**Which of the crystals with the cubic perovskite structure reaches a chosen maximum zone-centre phonon frequency without LO shift**

Which of 14 crystals with the cubic perovskite structure has a maximum zone-centre phonon frequency without LO shift of 301.0 cm⁻¹, within 20.0 cm⁻¹? We calculate the maximum zone-centre phonon frequency without LO shift with PBEsol in VASP 6.6.1, one candidate at a time. The table below lists the volume per atom for every candidate, taken from earlier calculations.

| candidate | volume per atom (Å³) |
|---|---|
| NaMgF3 | 11.85 |
| CsMgF3 | 14.54 |
| MgHfO3 | 13.14 |
| YTiO3 | 11.34 |
| HfSnO3 | 13.73 |
| ScTiO3 | 10.97 |
| InFeO3 | 10.46 |
| CsSrBr3 | 41.14 |
| TiSnO3 | 11.88 |
| CaHfO3 | 13.41 |
| CaTaO3 | 12.68 |
| KPbCl3 | 35.00 |
| KMgF3 | 12.65 |
| YFeO3 | 10.32 |

The choice of the next candidate follows a trend seen in earlier results for crystals with the cubic perovskite structure: a larger volume per atom mostly comes with a lower maximum zone-centre phonon frequency without LO shift.

1. We begin with CaHfO3, which gives 639.7 cm⁻¹.
2. This result is too high, so we turn to a crystal with a larger volume per atom: KPbCl3, whose volume per atom is 35.00 Å³. It gives 145.4 cm⁻¹.
3. We are below the target and move to CsMgF3, whose volume per atom of 14.54 Å³ is smaller. This gives 310.0 cm⁻¹.

This is the crystal the search looks for, and the search ends after three runs.